At which pressure does HfTi3Si6Ge2 (P2) have a mean nearest-neighbour distance of 2.544 Å, within 0.003 Å? The calculations below, done with PBE in CP2K, answer this. The available settings for runs are 0, 3, 6 and 12 GPa, and no others.

At 0 GPa, the first run gives 2.599 Å. The value so far is too high. Since pressure usually brings the atoms closer together, the next run was 3 GPa, which gave 2.583 Å. A linear estimate through the last two runs gives about 10.3 GPa. 12 GPa is the nearest setting there, with 2.542 Å. This lies within the tolerance of the target, which ends the search.